Finding the biaxial strain in the (001) plane at which AgAuPt2 (P2/m) reaches a set volume per atom

At which biaxial strain in the (001) plane does the volume per atom of AgAuPt2 (P2/m) come to 15.65 Å³? The tolerance is 0.02 Å³. Runs are done with EAM in LAMMPS. The available settings are -1.5, -0.75, 0, +0.75 and +1.5 %. No others can be run.

Run 1, at 0 %: 15.57 Å³. The result is too low. From physics, stretching a crystal usually gives it more volume. That points to +1.5 % as the next setting. +1.5 % gives 15.75 Å³. By a straight line through the last two results, the target lies near +0.67 %. +0.75 % is the closest setting available. It yields 15.65 Å³. This lies within the tolerance. The search ends.